Which biaxial strain in the (0001) plane brings the density of LuMo6S8 (R-3) to 6.12 g/cm³, within 0.02 g/cm³? PET-OMat-S calculations in UPET 0.3.1 are made at several settings to find out. Runs are available only at -1.2, 0, +1.2 and +2.4 %.

A first calculation at 0 % yields 6.23 g/cm³. It is known that stretching a crystal usually lowers its density. The value so far being too high, +2.4 % was chosen next and gave 6.02 g/cm³.

A straight line through the last two runs reaches the target at about +1.3 %. The nearest available setting, +1.2 %, gives 6.12 g/cm³. The target of 6.12 g/cm³ is met within the tolerance, and the search is complete.

The following table gives every run described above, in order of execution.

| strain (%) | density (g/cm³) |
|---|---|
| 0 | 6.23 |
| 2.4 | 6.02 |
| 1.2 | 6.12 |